The question here is at which biaxial strain in the (0001) plane the mean nearest-neighbour distance of WSe2 (P6_3/mmc) reaches 2.5331 Å, within 0.0010 Å. We answer it with PBE+D3(BJ) calculations in VASP. Runs can be done at -3.6, -2.4, -1.2 and 0 %, but not at any setting in between or beyond.

At -1.2 %, the first result is 2.5292 Å.

The current result is too low. Given that stretching a crystal usually moves its atoms apart, the setting 0 % is the sensible next step, and it yields 2.5360 Å. Between -1.2 % and 0 %, two neighbouring settings, the result crosses the target of 2.5331 Å, yet neither result is close enough to count. The best we can offer is 0 %, which gives 2.5360 Å. Linear interpolation places the target near -0.5 %.